The question addressed here is which pressure brings the mean nearest-neighbour distance of Cu3Pt (Cu3Au type) to 2.6191 Å, to within 0.0030 Å, and it is answered by a series of PBE calculations with Quantum ESPRESSO. Within the present set of calculations, the setting can take only the values 0, 3, 6, 9 and 12 GPa, and values in between are not accessible.

The first run, at 0 GPa, gives 2.6329 Å. As the current result is too high and pressure usually brings the atoms closer together, the search continues on the side this indicates, with 6 GPa. That run gives 2.6054 Å. The linear estimate from the last two runs places the target at roughly 3.0 GPa, so the next run is made at 3 GPa, the nearest setting available. It gives 2.6192 Å. The target of 2.6191 Å is thus met within the tolerance, which concludes the search.